Band gap among films that contain tin

Out of 8 films that contain tin, which one has a band gap of 1.935 eV (within 0.080 eV)? To find out, we calculated the band gap for the candidates one after the other, using r2SCAN in VASP.

For each candidate, the mean nearest-neighbour distance is known from previous calculations:

| candidate | crystal structure | film | mean nearest-neighbour distance (Å) |
|---|---|---|---|
| Sn2Pb3Se4S(11-20) | R3m | 4.2 Å | 2.7519 |
| CuAuSnBi(11-20) | P3m1 | 8.7 Å | 2.6663 |
| AuSn(110) | CsCl type | 9.9 Å | 2.9559 |
| WSn2(0001) | P6_222 | 10.0 Å | 2.7599 |
| SnS2(110) | I-42d | 13.6 Å | 2.3679 |
| GeSnO4(010) | Cmmm | 13.3 Å | 1.9273 |
| LiPd2Sn(110) | Heusler | 6.6 Å | 2.6309 |
| Sr2TiSnO6(100) | I4/m | 8.4 Å | 2.0432 |

Among films that contain tin, earlier results show that a smaller band gap is mostly found where the mean nearest-neighbour distance is larger. This guided our choice.

We started with LiPd2Sn(110), which gives 0.000 eV. This is lower than we want, so we went to Sr2TiSnO6(100), whose mean nearest-neighbour distance of 2.0432 Å is smaller. We get 2.922 eV. This is higher than we want, so we went to SnS2(110), whose mean nearest-neighbour distance of 2.3679 Å is larger. We get 1.918 eV. This matches 1.935 eV within the tolerance, so the search is over.